Among 11 crystals of space group I-4, one with a mean nearest-neighbour distance of 2.51 Å, within 0.03 Å, was sought. Candidates were calculated one after another with PET-MAD-S 1.6 in UPET.

The mean atomic mass of each candidate was already known and is listed below.

| candidate | mean atomic mass (u) |
|---|---|
| Ga2CuAgSe4 | 78.3 |
| AlGaCdTe4 | 102.8 |
| Cu2AgAsS4 | 54.8 |
| YScAg2H8 | 29.8 |
| Cu2GePbSe4 | 90.4 |
| NaAuRe2O8 | 60.0 |
| Ga5Sb4N | 85.0 |
| Si5GeN8 | 23.2 |
| LiZnPSe4 | 59.9 |
| In2CuAuS4 | 77.3 |
| Zn2GaPN4 | 35.9 |

The choice of candidates followed a trend seen in earlier results for crystals of space group I-4: where the mean atomic mass was higher, the mean nearest-neighbour distance was mostly larger as well.

For Ga5Sb4N, the first candidate, the result was 2.31 Å.

Below target, so the search moved to a higher mean atomic mass: AlGaCdTe4 (102.8 u) gave 2.67 Å.

A linear estimate from the last two results placed the target near a mean atomic mass of 94.9 u. The closest candidate left was Cu2GePbSe4, at 90.4 u, which gave 2.50 Å.

This crystal met the target, so the search stopped here.